This page records a search among 15 films with (110) faces that contain tungsten for a surface energy of 3.383 J/m² (tolerance 0.070 J/m²). Each candidate was calculated individually with PBEsol as implemented in VASP 6.6.1. Earlier calculations provide the mean nearest-neighbour distance for every candidate, as given in the following table.

```
candidate       crystal structure    film  mean nearest-neighbour distance (Å)
VWSi4(110)                   C2/m   5.9 Å                                2.487
TiRu2W(110)                P4/mmm  12.5 Å                                2.584
WMoSi3Ge(110)                P4mm   6.8 Å                                2.531
TaVWSi6(110)                 I4mm   4.5 Å                                2.495
WMoSi2Ge2(110)               C2/m   6.0 Å                                2.555
W(110)                        bcc   4.5 Å                                2.589
WSi2(110)                  I4/mmm   6.8 Å                                2.530
WMo6(110)                    C2/m   8.6 Å                                2.588
WSiGe(110)                   I4mm   9.2 Å                                2.544
TiNi2W(110)                P4/mmm   5.6 Å                                2.546
TaWO4(110)                 I4_1md   4.9 Å                                1.922
Ti2TaWN2(110)                P4mm   4.3 Å                                2.001
TiW6(110)                    C2/m   8.6 Å                                2.608
WMoN(110)                  I4_1md   4.5 Å                                1.971
MgWO4(110)               I4_1/amd   7.1 Å                                1.832
```

For films with (110) faces that contain tungsten, earlier results indicate that the surface energy is mostly higher where the mean nearest-neighbour distance is larger. The choice of candidates follows this tendency.

Starting with WSi2(110), the result is 2.532 J/m². As the result falls short of the target, the search moves to a larger mean nearest-neighbour distance. The next candidate, TiW6(110) (2.608 Å), yields 3.772 J/m². Linear estimate from the last two results: a mean nearest-neighbour distance of about 2.584 Å. The closest remaining candidate is TiRu2W(110), at 2.584 Å. It gives 2.721 J/m². The value lies below the target. W(110), whose mean nearest-neighbour distance is larger at 2.589 Å, is therefore calculated next and gives 3.412 J/m². This is the crystal that was looked for, and the search concludes after four runs.